Using r2SCAN in VASP, we determined the biaxial strain in the (001) plane required for the volume per atom of PtRu3 (Imm2) to equal 14.124 Å³ within 0.020 Å³. Runs are available at 0, +0.75, +1.5 and +2.25 % and at no other settings.

The first calculation, at +1.5 %, gave 14.246 Å³. The next setting, +0.75 %, was selected on physical grounds: the value so far was too high, and stretching a crystal usually gives it more volume. This run gave 14.111 Å³. With this value inside the tolerance, the search was concluded. An interpolation between the runs indicates that 14.124 Å³ itself would be obtained at roughly +0.822 %.